We search 14 crystals of four elements for a longitudinal speed of sound of 4.76 km/s, within 0.10 km/s, with one MACE-MPA-0 calculation in MACE 0.3.16 per candidate.

The volume per atom of each candidate, known from earlier calculations, is listed below.

| candidate | structure | volume per atom (Å³) |
|---|---|---|
| GaNi4CuSe8 | F-43m | 19.2 |
| VInCd2O6 | C2/m | 12.2 |
| Cs2Rb2Br2O | I4/mmm | 41.5 |
| MgZnCd2Se4 | I-4 | 27.7 |
| Co2NiIrGe4 | Pm | 14.1 |
| SrCo2AsP | P4/mmm | 17.5 |
| Mg2Ge2AsP3 | C2 | 23.0 |
| ZrTiN2O | Cc | 12.0 |
| KYHf2O6 | P4/mmm | 13.7 |
| LaScAl2O6 | P4/mmm | 10.4 |
| Ta4Fe4BiSb3 | P-43m | 17.3 |
| NiCu4PdSn2 | Pmm2 | 14.4 |
| LuScGa2O6 | P-3m1 | 11.7 |
| HfSnPb2O6 | P4/mmm | 14.1 |

Previous results for crystals of four elements link a larger volume per atom mostly to a lower longitudinal speed of sound, and the choice is based on this.

For the first candidate, Ta4Fe4BiSb3, the longitudinal speed of sound is 5.00 km/s. This is too high, so a crystal with a larger volume per atom follows: GaNi4CuSe8 (19.2 Å³), which gives 4.20 km/s. From the last two results, a straight line suggests a volume per atom of about 17.9 Å³. SrCo2AsP, with 17.5 Å³, is nearest among the rest and gives 4.81 km/s. It is thus the crystal sought, identified after three runs.